Which of 9 crystals that contain hydrogen has an effective electron mass of 0.26 mₑ, within 0.01 mₑ? We calculate the effective electron mass with r2SCAN in the unnamed plane-wave code, one candidate at a time. Each candidate already has a calculated band gap. The values are these:

```
candidate,structure,band gap (eV)
PbP2H5CI3,Amm2,1.1
TaNbH2O6,R-3,2.5
Cs2PtH3F3,Fmm2,3.0
K2Na2H4SeS3,Cm,3.5
NaLi3H8Cl4O4,C2/m,6.0
Ca2PH3O6,P-62m,2.1
Sr4Al3GaSi4H4,P3m1,0.7
SnH5CI3N2,Amm2,1.0
GeP2H5CI3,Amm2,1.1
```

Earlier results on crystals that contain hydrogen guide the selection. Where the band gap is larger, the effective electron mass is mostly larger as well.

For GeP2H5CI3, the first candidate, the calculation gives 0.41 mₑ.

That is too high, so the next candidate has a smaller band gap: Sr4Al3GaSi4H4, at 0.7 eV. It gives 0.26 mₑ.

That is within the tolerance, so this crystal is the one sought. The search stops here.